I am looking for a crystal among 9 films with (11-20) faces that contain tellurium whose work function is 4.77 eV, within 0.01 eV. Each candidate is calculated in turn with PBEsol in the unnamed code.

Earlier calculations already give the mean nearest-neighbour distance for every candidate. These values are collected in the following table.

```
candidate,crystal structure,film,mean nearest-neighbour distance (Å)
AuPd2Te6(11-20),P-31m,14.2 Å,2.661
PdTe2(11-20),CdI2 type,10.1 Å,2.623
Tl5Bi3Sb2Te10(11-20),–,"11 Å, Sb at the surface",3.075
Mn3Cd2Te5(11-20),R3m,6.8 Å,2.677
NiTe(11-20),NiAs type,7.9 Å,2.508
RhTe2(11-20),CdI2 type,9.8 Å,2.561
CdPbTe2(11-20),R-3m,11.2 Å,2.936
Cr2Te3(11-20),R-3,6.8 Å,2.624
Pd2Te3(11-20),R-3,10.6 Å,2.644
```

For films with (11-20) faces that contain tellurium, earlier results suggest that a larger mean nearest-neighbour distance mostly goes with a smaller work function, and the choice of candidates follows this.

Cr2Te3(11-20) is calculated first and gives 4.91 eV.

Since the value is too high, a larger mean nearest-neighbour distance is needed. Mn3Cd2Te5(11-20) has 2.677 Å and gives 4.76 eV.

So this is the crystal that fits the target of 4.77 eV. The search ends after two runs.